### Which biaxial strain in the (001) plane brings the volume per atom of HfSiO4 (I4_1/amd) to a set value?

The task is to find the biaxial strain in the (001) plane at which HfSiO4 (I4_1/amd) has a volume per atom of 10.591 Å³, within 0.010 Å³. Calculations with PBEsol in VASP provide the answer. For this task, you pick your runs from -1, -0.5, 0, +0.5 and +1 % and from nothing else.

A first calculation at 0 % gives 10.693 Å³. The current value is too high. From physics we know that stretching a crystal usually gives it more volume, so −1 % is the sensible next choice. It yields 10.548 Å³. A linear estimate from the last two runs points to about −0.70 %. You take the closest setting, −0.5 %, and get 10.620 Å³. No setting reaches the target of 10.591 Å³. The neighbouring settings −1 % and −0.5 % give results on either side of it, but neither lies within the tolerance. The closer one is −0.5 %, with 10.620 Å³. A straight line between the two results crosses the target at about −0.70 %.